### A search over the strain along [010] under uniaxial stress for a target transverse strain of K2NaGaP2 (Ibam)

For K2NaGaP2 (Ibam), the transverse strain depends on the strain along [010] under uniaxial stress. The aim is a transverse strain of 0.5 %, within 0.1 %. We calculate it with PBE+D4 in CP2K 2026.2. Only the settings -3, -1.5, +1.5 and +3 % can be computed. Values between them are not available.

We begin at −3 %. The result is 1.0 %. The current value is too high. We recall that a crystal that is stretched in one direction usually shrinks across it. This points to +1.5 % as the next setting, and the calculation gives −0.4 %. A linear estimate from the last two results points to about −1.4 %. We take the closest setting, −1.5 %, and obtain 0.5 %. The result is close enough to 0.5 %. The search is complete after three runs.